Selecting from crystals that contain carbon by band gap

Using the unnamed code with HSE06, candidates from 8 crystals that contain carbon are calculated one by one until one has a band gap of 1.1 eV within 0.1 eV. Relaxation of the structures had been done with PBE ahead of these runs. Known values of mean atomic mass for the candidates are as follows.

```
candidate	mean atomic mass (u)
GeC3 (P-4m2)	27
SiC11 (Cm)	13
CoAuSe2C2 (Pc)	73
Ge5C3 (P-43m)	50
Sc2CO (R3m)	29
Si4SnC5 (R3m)	29
Si3GeSn2C4 (P1)	44
TiSiC2 (P-4m2)	25
```

Guiding the choice is a trend from earlier results for crystals that contain carbon: those with a higher mean atomic mass mostly have a smaller band gap. First up: Si4SnC5, with a band gap of 1.6 eV. With the value too high, Si3GeSn2C4 is tried next for its higher mean atomic mass of 44 u. Result: 1.4 eV. Linear estimate: a mean atomic mass near 66 u. The closest remaining candidate is CoAuSe2C2 at 73 u, which yields 0.0 eV. Drawing a straight line through the last two points suggests a mean atomic mass of roughly 50 u, so Ge5C3 (50 u) is next. It gives 0.0 eV. No untried candidate has a mean atomic mass between 44 u and 50 u, which is where the results so far and the search rule place the wanted crystal. The search therefore stops here. Of all results, the one for Si3GeSn2C4 came closest, with 1.4 eV.